Searching crystals of space group Pnma for a crystal with a given minimum direct gap

The task is to find which of 10 crystals of space group Pnma has a minimum direct gap of 2.56 eV, within 0.10 eV. The minimum direct gap is calculated for one candidate at a time with HSE06@PBE in GPAW. These calculations start from structures relaxed with another method, r2SCAN. For all candidates, the mean atomic mass is known beforehand:

```
candidate  mean atomic mass (u)
MgInBr3                    75.8
HfO2                       70.2
BaCl2                      69.4
CsBaBr3                   102.0
In2O3                      55.5
ZrO2                       41.1
Al2SiO5                    20.3
SrHfO3                     62.8
InCdBr3                    93.4
BiSI                      122.6
```

The choice of candidate follows a trend from earlier results for crystals of space group Pnma: where the mean atomic mass is higher, the minimum direct gap is mostly smaller.

First calculated is MgInBr3. Its minimum direct gap comes out as 2.97 eV. The result is too high, so the next candidate has a higher mean atomic mass: InCdBr3, with 93.4 u. It gives 2.99 eV. Contrary to the rule of thumb, InCdBr3 lies further from the target, which shows that mean atomic mass alone does not decide. The search goes on. To lower the result, the search moves to a higher mean atomic mass, choosing CsBaBr3 (102.0 u). Its result is 5.51 eV. The result for CsBaBr3 moved away from the target, against the rule of thumb, so mean atomic mass is not all that counts. The search continues. With the value too high, BiSI follows, with a higher mean atomic mass of 122.6 u. It yields 2.62 eV. With this value inside the tolerance, the crystal is the one sought, and the workflow finishes after four runs.